# Target lattice parameter c for AlB7P8 (P-6m2) through adjustment of the pressure

The question here is at which pressure the lattice parameter c of AlB7P8 (P-6m2) reaches 6.597 Å, within 0.040 Å. We answer it with PBE+D3(BJ) calculations in VASP 6.6.1. Only the settings 0, 1.5, 3, 4.5 and 6 GPa can be computed, and the search is restricted to these values.

Our starting point is 0 GPa, which gives 6.836 Å. The result so far is too high, and pressure usually shortens the lattice parameters. On that basis the search continues with 1.5 GPa, which returns 6.583 Å. This meets the target of 6.597 Å within the tolerance, so no further runs are needed.